We look for the crystal among 9 crystals that contain nitrogen whose minimum direct gap is 2.36 eV, within 0.10 eV, and calculate the minimum direct gap of one candidate at a time with AM05 in VASP. A prior relaxation with PBEsol supplies the crystal structures for these calculations.

Each candidate's mean atomic mass is known in advance, as the following table shows.

```json
[
  {"candidate": "Ge3N4 (P31c)", "mean atomic mass (u)": 39},
  {"candidate": "GaN (wurtzite)", "mean atomic mass (u)": 42},
  {"candidate": "HfSi5N8 (I-4)", "mean atomic mass (u)": 31},
  {"candidate": "Si5GeN8 (I-4)", "mean atomic mass (u)": 23},
  {"candidate": "Si3Ge3N8 (Pm)", "mean atomic mass (u)": 30},
  {"candidate": "MgN2O6 (Pa-3)", "mean atomic mass (u)": 16},
  {"candidate": "GeSn2N4 (P2_1/m)", "mean atomic mass (u)": 52},
  {"candidate": "ScGa2B3N6 (Cm)", "mean atomic mass (u)": 25},
  {"candidate": "Al2GaInN4 (P3m1)", "mean atomic mass (u)": 37}
]
```

Earlier results indicate that, within crystals that contain nitrogen, the minimum direct gap is mostly smaller where the mean atomic mass is higher. This trend guides the selection.

For the first candidate, GaN, the calculation gives 1.99 eV. The value lies below the target, and Ge3N4, with a lower mean atomic mass of 39 u, comes next. The calculation yields 2.36 eV. This meets the target of 2.36 eV, so this crystal is the one sought.